Finding the pressure for a set lattice parameter a in ZnSn2Pb3S6 (P4mm)

The search varies the pressure until the lattice parameter a of ZnSn2Pb3S6 (P4mm) matches 4.146 Å within 0.002 Å, using PET-OMat-S in UPET. Runs are possible at 0, 0.5, 1 and 1.5 GPa only.

The first run, at 0 GPa, gives 4.162 Å. The current value is too high. It is known that pressure usually shortens the lattice parameters. This points the search to 1 GPa, and the run there gives 4.133 Å. A linear estimate from the last two runs puts the target near 0.55 GPa. The run at 0.5 GPa, the closest setting available, gives 4.147 Å. The value falls within the tolerance of the target, which ends the search.